**CrWSi4 (Cmmm): choosing the biaxial strain in the (001) plane to reach a target density**

This section describes a search: at which biaxial strain in the (001) plane does the density of CrWSi4 (Cmmm) come to 7.943 g/cm³, within 0.020 g/cm³? The calculations were done with LDA, using VASP. The choice is limited to -1.6, -0.8, 0, +0.8 and +1.6 %. Runs at other settings are not possible.

The search begins at 0 %, with a result of 7.732 g/cm³. The result so far is too low, and stretching a crystal usually lowers its density. On that basis the search continues with −0.8 %, which returns 7.835 g/cm³.

From the last two runs, a linear estimate gives about −1.64 %. At −1.6 %, the nearest available setting, the result is 7.939 g/cm³. With this result inside the tolerance, the search is complete. It took three runs in total.